I want to know at what biaxial strain in the (010) plane the density of Zn6Te5S (Cm) comes to 5.42 g/cm³, within 0.01 g/cm³, and I determine this from Stillinger-Weber calculations run in LAMMPS. The settings open to me are -1, 0, +1 and +2 %. Nothing in between can be run.

The first run, at 0 %, gives 5.48 g/cm³. It is known that stretching a crystal usually lowers its density. The value I have is too high, so I stepped to +2 % on the appropriate side and obtained 5.36 g/cm³. A linear estimate from the last two points puts the target near +1.0 %. I ran the closest setting, +1 %, and got 5.42 g/cm³. The result is within tolerance of the target, so no further runs are needed. Total: three runs.